# Selecting from crystals that contain lanthanum by elastic constant C11

We seek, among 13 crystals that contain lanthanum, a crystal whose elastic constant C11 is 65.44 GPa to within 9.00 GPa. Each candidate is calculated in turn using SevenNet-l3i5 in SevenNet. The table lists the mean nearest-neighbour distance of every candidate, taken from earlier calculations.

| candidate | mean nearest-neighbour distance (Å) |
|---|---|
| La2HgSnO6 (R-3) | 2.188 |
| LaScIn6 (P4/mmm) | 3.218 |
| LaZn3Si2 (P6/mmm) | 2.706 |
| La2MgSiO6 (P4/mmm) | 2.000 |
| NaLaSi2O6 (P4/mmm) | 1.954 |
| LaH2 (fluorite) | 2.449 |
| La5YO9 (P3m1) | 2.406 |
| LaSc2BiO6 (P3m1) | 2.213 |
| La2O3 (P-3m1) | 2.443 |
| LaCo2C2 (I4/mmm) | 2.156 |
| LaAgO2 (R-3m) | 2.163 |
| LaCdCuAu (F-43m) | 3.065 |
| RbLaHf2O6 (P4/mmm) | 2.230 |

The choice is guided by a trend seen in earlier results for crystals that contain lanthanum: a larger mean nearest-neighbour distance mostly comes with a lower elastic constant C11.

The first candidate is La2HgSnO6. Its elastic constant C11 comes out as 160.79 GPa.

This result is too high. A crystal with a larger mean nearest-neighbour distance is tried next. That is LaZn3Si2, with a mean nearest-neighbour distance of 2.706 Å. It gives 79.90 GPa.

The result exceeds the target. We therefore choose LaCdCuAu, whose mean nearest-neighbour distance is larger (3.065 Å), and obtain 89.96 GPa.

This departs from the rule of thumb, since the result for LaCdCuAu moved away from the target. The mean nearest-neighbour distance is not all that counts. The search continues. Going to a larger mean nearest-neighbour distance because the value is too high: LaScIn6, mean nearest-neighbour distance 3.218 Å, result 66.12 GPa.

The condition is satisfied, and the search is complete after four runs.